Goal: find the biaxial strain in the (0001) plane that gives Si2Ge (P-3m1) a strain normal to the plane of 0.85 %, to within 0.08 %. Each run is an r2SCAN calculation in GPAW. We can only run the calculations at -2, -1, +1 and +2 %.

At +1 %, the first run gives -0.37 %.

The value so far is too low. Since a crystal that is stretched in a plane usually gets thinner across it, the next setting is -2 %. It gives 0.81 %.

That is close enough to 0.85 %. The search stops after two runs.